## Adjusting the share of Se replaced by S to set the transverse speed of sound of SrSe (rock salt)

For SrSe (rock salt), we searched for the share of Se replaced by S yielding a transverse speed of sound of 2.51 km/s within 0.03 km/s, with each run calculated at the PBEsol level in VASP. Runs can be carried out only at 0, 25, 50, 75 and 100 %, with no intermediate settings.

A first calculation at 25 % gives a value of 2.62 km/s. With the value above the target and only one point available, we added a run at 50 %, which yields 2.75 km/s. The linear estimate based on the last two runs is about 4 %, and the closest setting that can be used, 0 %, gives 2.51 km/s. The value is within the tolerance, which ends the search.